For SnPbSe3 (single layer), I look for the strain along the line at right angles to a shortest lattice vector under uniaxial stress at which the film height comes to 7.192 Å, within 0.008 Å, using rev-vdW-DF2 in VASP. The available runs cover -1.2, 0, +1.2 and +2.4 %, with nothing in between.

The first result, at 0 %, is 7.267 Å.

The value lies above the target. To find the direction, I add a run at +1.2 %, which gives 7.197 Å.

It falls within the tolerance, which ends the search after two runs.